Among 11 point defects in crystals that contain niobium, we search for one with a gap between filled and empty levels of 0.256 eV within 0.020 eV, calculating each candidate separately with PBEsol in the unnamed plane-wave code.

For each candidate, the change in volume per atom from earlier calculations is listed here.

```
candidate   crystal structure                      defect  change in volume (%)
LaNbO4                 I4_1/a  Re-doped, cell of 48 atoms                −0.026
LiNbO3                    R-3   F-doped, cell of 40 atoms                 0.452
TaNbO5                   P2/m   H-doped, cell of 28 atoms                 5.040
Li2TaNbO6                  R3  Sn-doped, cell of 40 atoms                 0.660
TaNbAl2O8                  Cm  Cd-doped, cell of 36 atoms                 3.881
NbInO4                   P2/c  Si-doped, cell of 24 atoms                −5.676
Ba2ScNbO6               Fm-3m                      25% Ti                −0.584
NaLiNb2O6                  R3   H-doped, cell of 40 atoms                −0.105
Ba2LaNbO6                C2/m   P-doped, cell of 40 atoms                 3.201
HfNb3O6                   R-3  Se-doped, cell of 40 atoms                 2.364
Nb2FePtSn2              I-42d   P-doped, cell of 24 atoms                −1.925
```

Here we rely on earlier results for point defects in crystals that contain niobium, in which a larger change in volume per atom mostly goes together with a larger gap between filled and empty levels. Starting with Ba2ScNbO6 with 25% Ti, the calculation gives a gap between filled and empty levels of 0.000 eV. Too low, then. Next is Se-doped HfNb3O6, whose change in volume per atom of 2.364 % is larger, and it yields 0.837 eV. Next, a linear estimate gives a change in volume per atom of about 0.318 %, and F-doped LiNbO3, with 0.452 %, is the closest candidate left. It gives 0.269 eV. Here we have found the crystal in question, and no further run is needed.